At which biaxial strain in the (010) plane does the band gap of Mg2GaAgSe4 (Pmn2_1) come to 1.199 eV, within 0.020 eV? Calculations with LDA in SIESTA 5.4.2 answer this. Results are available for 0, +1.2, +2.4 and +3.6 %, and nowhere in between.

First, at 0 %: 1.414 eV. Starting from an end of the range produced a value that was too high, so all remaining candidates lie on one side. Next in line is +1.2 %, with a result of 1.307 eV. Following a straight line through the last two points, the target should be reached near +2.4 %. At +2.4 %, the closest available setting, the result is 1.191 eV. Since this lies within the tolerance of the target, no further runs are needed.